### Selecting from crystals that contain platinum by maximum atomic spin moment

Using FLEUR with PBEsol, the workflow calculates the maximum atomic spin moment of 8 crystals that contain platinum one by one until it finds a value of 3.0 μB, within 0.1 μB. The geometries entering the workflow had already been relaxed using PBE, not the method of the property calculations. The table below lists the density of states near the Fermi level of each candidate, as known from earlier calculations.

<table>
<tr><th>candidate</th><th>DOS within 0.2 eV of the Fermi level (states/eV per atom)</th></tr>
<tr><td>Ni3Pt (Cmmm)</td><td>1.66</td></tr>
<tr><td>NiPt (WC type)</td><td>1.81</td></tr>
<tr><td>Fe6NiPt (P4/mmm)</td><td>0.91</td></tr>
<tr><td>FeCoNiPt (Pmmm)</td><td>0.76</td></tr>
<tr><td>FeCoPt2 (F-43m)</td><td>1.09</td></tr>
<tr><td>Fe3Pt (P2/m)</td><td>0.75</td></tr>
<tr><td>FeNi2Pt (C2/m)</td><td>1.30</td></tr>
<tr><td>MnFeNi4Pt2 (C2/m)</td><td>0.73</td></tr>
</table>

Among crystals that contain platinum, earlier results show that those with a higher density of states near the Fermi level mostly have a smaller maximum atomic spin moment. This guides the choice of the next candidate.

For FeNi2Pt, the first crystal calculated, the maximum atomic spin moment is 2.8 μB. The result falls short of the target, so the search moves to FeCoPt2, whose density of states near the Fermi level of 1.09 states/eV per atom is lower. It gives 3.0 μB. Since the result lies within the tolerance around the target of 3.0 μB, this crystal is the one sought, and the search is complete.